Which of 10 crystals of space group P4/mmm that contain platinum has a maximum atomic spin moment of 1.73 μB? A deviation of up to 0.07 μB is accepted. The maximum atomic spin moment is computed with AM05 in VASP 6.6.1, for one crystal after another.

Earlier calculations give the mean nearest-neighbour distance for every candidate. They are listed below.

| candidate | mean nearest-neighbour distance (Å) |
|---|---|
| Fe2Ni5Pt | 2.48 |
| Mn2Pd5Pt | 2.72 |
| MnFe2CoPt2 | 2.54 |
| MnFe2PdPt2 | 2.65 |
| Co2Ni5Pt | 2.46 |
| CoPt | 2.62 |
| MnFe2NiPt2 | 2.57 |
| FePt3 | 2.71 |
| Mn2Ni5Pt | 2.49 |
| FePt | 2.64 |

Earlier results cover crystals of space group P4/mmm that contain platinum. They show that a larger mean nearest-neighbour distance mostly comes with a larger maximum atomic spin moment. The workflow uses this to pick candidates.

The first candidate is Fe2Ni5Pt. Its maximum atomic spin moment comes out as 2.92 μB.

The value exceeds the target. A crystal with a smaller mean nearest-neighbour distance is chosen next: Co2Ni5Pt, at 2.46 Å. It gives 1.75 μB.

This crystal is the one that was looked for. The search ends here.